Finding the biaxial strain in the (100) plane that gives GeS (Pnma) a chosen band gap

This section searches for the biaxial strain in the (100) plane that gives GeS (Pnma) a band gap of 0.8 eV, within 0.1 eV, using revPBE in GPAW. We did not relax the structures with the same method: that step was done with rev-vdW-DF2. Only the settings -2.4, -1.2, 0, +1.2 and +2.4 % can be used for runs.

The first run, at 0 %, gives 1.1 eV. The value is too high. With only one run we cannot tell the direction, so we try −2.4 % next and get 0.5 eV. The linear estimate from the last two runs is about −1.2 %, so the next run is at −1.2 %, the nearest available setting. It gives 0.8 eV. The result is within the tolerance, which ends the search.